Pressure as a control on the Young's modulus of ZrN (rock salt)

For ZrN (rock salt), the question is which pressure yields a Young's modulus of 436.3 GPa within 2.0 GPa. Calculations with PBEsol, carried out in Quantum ESPRESSO 7.5, provide the answer. No settings other than 0, 2.5, 5 and 10 GPa were considered in the runs.

The first run, at 0 GPa, gives 397.7 GPa. A value that is too low at the very end of the range leaves only one direction open. The search accordingly moves to 2.5 GPa, where the result is 407.8 GPa. A straight line through the last two runs reaches the target at about 9.6 GPa. The nearest available setting is 10 GPa, which gives 436.1 GPa. This meets the target of 436.3 GPa within the tolerance, which concludes the search after three runs.